Among 12 crystals of space group Cm, we want the one whose effective electron mass lies within 0.02 mₑ of 0.12 mₑ. We calculate the effective electron mass for one candidate at a time with PBE, using the unnamed plane-wave code. Previous calculations provide the minimum direct gap for every candidate:

<table>
<tr><th>candidate</th><th>minimum direct gap (eV)</th></tr>
<tr><td>GaIn2P3</td><td>0.660</td></tr>
<tr><td>Sc2AlGa3N6</td><td>1.934</td></tr>
<tr><td>Ca2ZnCdO4</td><td>1.592</td></tr>
<tr><td>Zn3HgTe2SeS</td><td>0.337</td></tr>
<tr><td>Zn7HgSe2S6</td><td>1.177</td></tr>
<tr><td>Al3Ga2BN6</td><td>3.249</td></tr>
<tr><td>Al2B3P2N3</td><td>1.568</td></tr>
<tr><td>GePb3TeSe3</td><td>0.240</td></tr>
<tr><td>AlGaIn4N6</td><td>0.363</td></tr>
<tr><td>Zn5HgSe2S4</td><td>0.810</td></tr>
<tr><td>Na4GeCS6</td><td>1.375</td></tr>
<tr><td>ZnHgS2</td><td>0.476</td></tr>
</table>

Earlier results for crystals of space group Cm show that those with a larger minimum direct gap mostly have a larger effective electron mass. We use this to guide the choice of the next candidate. The calculation for AlGaIn4N6, our first candidate, returns 0.06 mₑ. Since the value is too low, the next choice is ZnHgS2, whose minimum direct gap of 0.476 eV is larger. It yields 0.07 mₑ. To bring the value up toward the target, we try a larger minimum direct gap. GaIn2P3, at 0.660 eV, gives 0.06 mₑ. The result for GaIn2P3 moved away from the target, against the rule of thumb, so minimum direct gap is not all that counts. The search continues. Since the value is too low, the next choice is Zn5HgSe2S4, whose minimum direct gap of 0.810 eV is larger. It yields 0.12 mₑ. That result is within the tolerance, so this crystal is the one sought.